**Search over strain along [100] under uniaxial stress for a target volume per atom in ThZrTiO6 (Cm)**

The aim here is to find the strain along [100] under uniaxial stress at which the volume per atom of ThZrTiO6 (Cm) reaches 13.658 Å³ within 0.006 Å³, using PBEsol calculations in the unnamed plane-wave code. Runs are available at -1.6, -0.8, 0, +0.8 and +1.6 % and at no other settings, which means the setting in question can only be one of these.

The first run, at 0 %, gives 13.593 Å³. It is known that stretching a crystal usually gives it more volume. With the current value too low, this pointed the search toward +0.8 %, and the run there gave 13.626 Å³. From a straight line through the last two runs, the target should be reached at about +1.58 %. The next run is therefore made at +1.6 %, the nearest setting available, and gives 13.657 Å³. This lies within the tolerance, so the search ends here after three runs.